Picking one of the crystals that contain gallium by its minimum direct gap

Out of 12 crystals that contain gallium, which has a minimum direct gap of 0.573 eV, within 0.090 eV? I computed candidates one after another with HSE06 in VASP. All structures had been relaxed with r2SCAN before these runs. Candidates and their known mean atomic mass:

| candidate | mean atomic mass (u) |
|---|---|
| YGaInN3 (Imm2) | 52.6 |
| NaGaHg2Se3S (Cm) | 95.4 |
| Al2GaInP4 (R3m) | 45.3 |
| Ga2Se3 (Pnma) | 75.3 |
| Al2GaInSb4 (R3m) | 90.7 |
| Mg2GaCuSe4 (I-42m) | 62.2 |
| GaSb (P4_2/mnm) | 95.7 |
| Ga2SnTe (I-42d) | 96.4 |
| NbGaO4 (C2/m) | 37.8 |
| Sc2GaInN4 (C2/m) | 41.3 |
| Ga2AsP (P-4m2) | 61.3 |
| Ga3Sb2As (Imm2) | 87.9 |

For crystals that contain gallium, previous calculations show mean atomic mass and minimum direct gap mostly moving in opposite directions: a higher mean atomic mass, a smaller minimum direct gap. The choice follows from that.

GaSb goes first and gives a minimum direct gap of 0.766 eV.

Above the target. A higher mean atomic mass is tried with Ga2SnTe (96.4 u), which gives 0.609 eV.

That is the one, so no further candidates need to be checked.